Calculations with r2SCAN+rVV10 in the unnamed code are carried out at several settings of thickness of a film with (010) faces in order to determine where the minimum direct gap of MgZnO2 (Pmc2_1) reaches 2.423 eV, within 0.020 eV. The set of admissible settings is restricted to 5.6, 11.2, 16.8 and 22.4 Å.

The first run, at 22.4 Å, gives 2.089 eV. At the extreme setting used first, the computed value is too low. The remaining settings lie on a single side, and 11.2 Å is taken next. It gives 2.155 eV. The direction of the last step was correct, though the target was not yet reached. A run at 5.6 Å, further along, yields 2.419 eV. As this lies within the tolerance, the search terminates here.